The task is to find which of 8 crystals of space group R3 has a formation energy of -2.3423 eV/atom, within 0.0700 eV/atom. Single-candidate runs with PBEsol in VASP 6.6.1 are used. The following table gives the mean atomic mass, known beforehand, for every candidate.

\begin{tabular}{lr}
\hline
candidate & mean atomic mass (u) \\
\hline
Li2Sb2Te3O3 & 68.82 \\
YSc2InO6 & 38.96 \\
ZnCdGeSnO6 & 46.51 \\
ScFeBiSbO6 & 52.75 \\
Na2Li2TaNb3O12 & 35.58 \\
Li2NbPO6 & 23.38 \\
SrTiFe2O6 & 34.32 \\
GaAu4Pb & 177.47 \\
\hline
\end{tabular}

Trend for crystals of space group R3 from earlier results: higher mean atomic mass, mostly higher formation energy. The search follows this trend.

The search begins with ZnCdGeSnO6, for which the calculated formation energy is -1.5656 eV/atom.

This is too high, so a crystal with a lower mean atomic mass is next: Li2NbPO6, with a mean atomic mass of 23.38 u. It gives -2.3820 eV/atom.

With a deviation from -2.3423 eV/atom inside the tolerance, this crystal is the one sought.